**Selecting from crystals of space group P-6m2 by shear modulus**

With MACE-MPA-0 in MACE, the shear modulus of 10 crystals of space group P-6m2 is calculated in turn to find one within 4.0 GPa of 48.9 GPa.

For each candidate, the mean nearest-neighbour distance is known from earlier calculations:

```
candidate  mean nearest-neighbour distance (Å)
VW4C5                                     2.17
Nb6AlSiC4                                 2.30
Mn2CdTe3                                  2.93
Ti4AlInP2                                 2.51
Cs3ICl2                                   3.60
ZrTa6SiC4                                 2.30
Sc2CuAgO4                                 2.02
Y2AlCoO6                                  1.97
ZrMoCS                                    2.30
TiMnFe4                                   2.45
```

The choice is guided by earlier results for crystals of space group P-6m2: where the mean nearest-neighbour distance is larger, values of shear modulus are mostly lower.

1. The first candidate is Cs3ICl2, with a shear modulus of 5.0 GPa.
2. The value is too low, so Mn2CdTe3 is tried next for its smaller mean nearest-neighbour distance of 2.93 Å. It gives 12.3 GPa.
3. Too low. Moving to a smaller mean nearest-neighbour distance, the next candidate is Ti4AlInP2 (2.51 Å), which yields 54.5 GPa.

No untried candidate has a mean nearest-neighbour distance between 2.51 Å and 2.93 Å, the range indicated by the results and the search rule. The search therefore ends without a hit. Of the crystals tried, Ti4AlInP2 came closest, at 54.5 GPa.